Task: find which of 10 sheets that contain indium has an ionisation energy of 5.763 eV, within 0.020 eV. Ionisation energy calculated one candidate at a time with LDA in VASP 6.6.1.

Candidates with their mean nearest-neighbour distance, as calculated before:

```
candidate	form	mean nearest-neighbour distance (Å)
GaInTe2	single layer	2.6506
GaIn3Se3S	single layer	2.4983
In2Se3	single layer	2.5785
GaInSe2	2 layers	2.5313
InSe	2 layers	2.6216
In3TeSeS	single layer	2.5938
InBiS3	single layer	2.6213
Ga5In3Se8	single layer	2.4683
InTe	2 layers	2.7778
In2TeSe	2 layers	2.7096
```

Previous results for sheets that contain indium: larger mean nearest-neighbour distance, mostly lower ionisation energy. Used to order the candidates.

First candidate: In2TeSe. Ionisation energy: 5.596 eV.

This is too low, so the next candidate has a smaller mean nearest-neighbour distance: InSe, with 2.6216 Å. It gives 5.774 eV.

Accepted as the crystal looked for. Total: two runs.